For GaCuI4 (I-4), which biaxial strain in the (001) plane brings the volume per atom to 35.915 Å³, within 0.060 Å³? We calculate it with PET-OMAD-S, using UPET. The settings we can actually compute are 0, +0.75, +1.5 and +2.25 %, and no others.

Starting from 0 %, we obtain 35.205 Å³. We are too low at the moment. We know that stretching a crystal usually gives it more volume. That points to +0.75 %, which gives 35.468 Å³. A straight line through the last two runs reaches the target at about +2.02 %. The nearest available setting is +2.25 %, and it gives 36.082 Å³. From the last two runs, a straight line gives about +1.84 %. Closest available is +1.5 %, which gives 35.774 Å³. The two neighbouring settings +1.5 % and +2.25 % give results on either side of 35.915 Å³, and both are outside the tolerance. +1.5 % is the nearer of the two, with 35.774 Å³. If we connect the two results with a straight line, it meets 35.915 Å³ at about +1.84 %.